Determination of the pressure at which Ga2CdS4 (I-4) attains a specified band gap

For Ga2CdS4 (I-4), runs with TASK in GPAW 26.7.0 were used to locate the pressure that gives a band gap of 3.91 eV ± 0.01 eV. Before the present calculations, each structure was relaxed with PBEsol. Results exist for the settings 0, 1.5, 3 and 6 GPa only. Intermediate settings were not computed.

Starting at 0 GPa, the value obtained is 3.78 eV.

A value that is too low at the outermost setting leaves only one direction open. This was the outcome of the first run, and the search continued with 3 GPa, which gave 3.89 eV.

The last step moved in the right direction but not far enough. The next run, at 6 GPa, gives 3.91 eV.

With 3.91 eV at 6 GPa, the target of 3.91 eV is met. In total, three runs were required.